To find which of 9 films with (100) faces reaches a surface energy of 0.27 J/m² within 0.05 J/m², candidates are calculated in turn with PBE in GPAW 26.7.0.

For each candidate, the mean nearest-neighbour distance has been computed before. The following table lists these values.

| candidate | crystal structure | film | mean nearest-neighbour distance (Å) |
|---|---|---|---|
| Bi2Se3(100) | Pnma | 17.5 Å | 2.78 |
| LaRhSi3(100) | I4mm | 6.4 Å | 2.55 |
| CaSc2CO2(100) | I4/mmm | 5.9 Å | 2.16 |
| YScAlN3(100) | C2/m | 14.4 Å | 2.07 |
| Co2SiGe(100) | P2_1 | 18.1 Å | 2.34 |
| ZnAl2Ni(100) | P2_1/m | 6.2 Å | 2.51 |
| NaBiS2(100) | Fdd2 | 8.1 Å | 2.62 |
| ZrNiSi2(100) | Pmn2_1 | 7.7 Å | 2.43 |
| CaTa2O6(100) | P4_2/mnm | 7.4 Å | 1.95 |

Earlier results for films with (100) faces show that those with a larger mean nearest-neighbour distance mostly have a lower surface energy. This trend guides the choice of the next candidate. The first candidate is Co2SiGe(100), and its surface energy comes out as 1.45 J/m². Since the last result is too high, Bi2Se3(100) is chosen next for its larger mean nearest-neighbour distance of 2.78 Å. The calculation gives 0.05 J/m². A straight line through the last two results puts the target at a mean nearest-neighbour distance of about 2.71 Å. Of the candidates left, NaBiS2(100) (2.62 Å) comes nearest, and it gave 0.28 J/m². This crystal is therefore the one that was looked for, and the search ends here.